### What biaxial strain in the (0001) plane gives LaCo5 (P6/mmm) the wanted strain normal to the plane

Question: at which biaxial strain in the (0001) plane does the strain normal to the plane of LaCo5 (P6/mmm) reach 0.90 %, within 0.20 %? I answer it with PBE calculations in VASP 6.6.1. The settings available to me are -2, -1, +1 and +2 %, and no others.

Run 1, at +1 %, gives -1.02 %. The last result is too low, and a crystal that is stretched in a plane usually gets thinner across it. I therefore chose -2 % as the next setting. Result: 1.94 %. A straight line through the last two runs reaches the target at about -0.9 %. The nearest available setting is -1 %, which gives 0.98 %. That is within the tolerance, so I stop here after three runs.